Locating the biaxial strain in the (001) plane at which Ga3SbAs2 (Imm2) attains a target mean nearest-neighbour distance

The aim is to find the biaxial strain in the (001) plane that brings the mean nearest-neighbour distance of Ga3SbAs2 (Imm2) to 2.508 Å with a tolerance of 0.001 Å. Calculations are carried out at the PET-OMat-S level in UPET. The search is restricted to the discrete settings -1.5, -0.75, 0, +0.75 and +1.5 %.

At 0 %, the first run returns 2.521 Å.

The present value is too high. Because stretching a crystal usually moves its atoms apart, the appropriate next setting is -0.75 %, and this yields 2.515 Å.

From a linear estimate through the last two points, the target should lie at roughly -1.63 %. At -1.5 %, the closest available setting, we obtain 2.508 Å.

As this matches 2.508 Å within the tolerance, the procedure is complete after three runs.